# The band gap of crystals that contain nitrogen: locating a match

Which of 11 crystals that contain nitrogen has a band gap of 1.35 eV, within 0.20 eV? We calculate the band gap one candidate at a time with PBEsol in VASP.

Earlier calculations supply the volume per atom for all candidates. We list them in the table below.

```
candidate         volume per atom (Å³)
GaIn3N4 (P3m1)                    14.4
ScAl7N8 (P3m1)                    10.9
GaN (P6_3/mmc)                    11.2
BiN (P4/nmm)                      19.5
Ga2SbN (P3m1)                     18.5
Y2AsN (P4/mmm)                    19.4
BN (NiAs type)                     5.3
Ga3AlN4 (P1)                      11.1
ZrN (rock salt)                   11.8
AlIn2N3 (Cmc2_1)                  13.6
Si3N4 (P31c)                      10.5
```

Earlier results on crystals that contain nitrogen guide the search. In that group, crystals whose volume per atom is larger mostly have a smaller band gap. AlIn2N3 comes first. Its band gap is 0.95 eV. We need a smaller volume per atom and take GaN, with 11.2 Å³. It returns 1.43 eV. With this the target 1.35 eV is reached, and this crystal is our answer. The search uses two runs.